Candidates from crystals that contain magnesium for a given maximum zone-centre phonon frequency without LO shift

Question: which of 13 crystals that contain magnesium has a maximum zone-centre phonon frequency without LO shift of 876.32 cm⁻¹, within 20.00 cm⁻¹? The maximum zone-centre phonon frequency without LO shift is calculated for one candidate at a time, with PBEsol in VASP 6.6.1. Listed here: bulk modulus for every candidate, taken from earlier calculations.

\begin{tabular}{lr}
\hline
candidate & bulk modulus (GPa) \\
\hline
Mg2HfTiO6 (R3) & 163.17 \\
MgZnSe2 (P-4m2) & 55.61 \\
MgBeSe2 (P3m1) & 58.34 \\
Mg3GaC (Pm-3m) & 68.37 \\
MgHgS2 (R3m) & 58.60 \\
MgAl3 (Cmmm) & 68.91 \\
LiMg2Pt (Heusler) & 76.22 \\
Mg4HgS5 (R3m) & 58.47 \\
MgPbS2 (Pmmn) & 65.44 \\
Ba2MgSO6 (Fm-3m) & 137.69 \\
BaMg2As2 (P-3m1) & 49.08 \\
MgGa2GeN4 (I-4) & 174.47 \\
MgSiO3 (Imm2) & 210.00 \\
\hline
\end{tabular}

Earlier results for crystals that contain magnesium show that those with a higher bulk modulus mostly have a higher maximum zone-centre phonon frequency without LO shift. This guides the choice.

The first calculation, for Mg3GaC, gives 565.66 cm⁻¹.

To bring the value up, Mg2HfTiO6 is chosen (bulk modulus 163.17 GPa, higher). Result: 684.99 cm⁻¹.

The result lies below the target. The next candidate therefore has a higher bulk modulus: MgSiO3, at 210.00 GPa, which gives 877.75 cm⁻¹.

Match found. The search ends with this crystal.